## Crystals that contain oxygen: screening by band gap

Target: a band gap of 2.4 eV (within 0.2 eV) among 9 crystals that contain oxygen. Candidates are calculated one at a time with optB88-vdW using Quantum ESPRESSO 7.5. The geometries were relaxed with r2SCAN prior to these calculations.

Candidates listed with their known mean atomic mass:

```
candidate   structure  mean atomic mass (u)
Zr3HfO8         I-42m                    48
In2O3            Pbcn                    56
TaNb2AsO10         Pm                    43
Zr2HfTiO8         P-1                    45
WCO              C2/m                    71
KLaHfTiO6       F-43m                    50
SrCu2O2      I4_1/amd                    49
HfSiGeO6           P2                    42
BaCu2O2      I4_1/amd                    59
```

Within crystals that contain oxygen, earlier data link a higher mean atomic mass with a smaller band gap in most cases. This guides the choice, and the rule is not applied beyond crystals that contain oxygen.

1. The search begins with WCO, whose band gap comes out at 0.0 eV.
2. Below target, so a lower mean atomic mass is needed. In2O3, at 56 u, gives 1.0 eV.
3. This is too low, so a crystal with a lower mean atomic mass is next: Zr3HfO8, with 48 u. It gives 4.2 eV.
4. Linear estimate: a mean atomic mass of about 52 u. The nearest remaining candidate, KLaHfTiO6 (50 u), gives 2.5 eV.

This crystal is the one that was looked for. No further candidates are checked.